The target was a minimum direct gap of 0.542 eV, within 0.080 eV, among 12 crystals of space group R3m. Each candidate was calculated separately with PBE+D3(BJ) in CP2K 2026.2. Earlier calculations had already given the formation energy of every candidate. These values were as follows.

```
candidate  formation energy (eV/atom)
Al2SbAs                       -0.2278
MgZn4O5                       -1.6656
Li2HN                         -0.5227
InSe                          -0.4925
SiGeN2                        -0.5697
Al5Sb4As                      -0.1472
SiPbN2                        -0.1751
GaAlSb2                       -0.0979
AlGaIn2N4                     -0.4162
GaAlAs2                       -0.3619
SbAsTe2Se                     -0.1228
CaSnNCl                       -1.1294
```

Earlier results for crystals of space group R3m had shown that those with a higher formation energy mostly had a smaller minimum direct gap. This guided the choice of candidates.

First, GaAlSb2 was calculated, giving 0.339 eV. The value lay below the target. Al2SbAs, with a lower formation energy of -0.2278 eV/atom, was calculated next and gave 0.486 eV. This crystal was the one sought, and no further candidates were examined.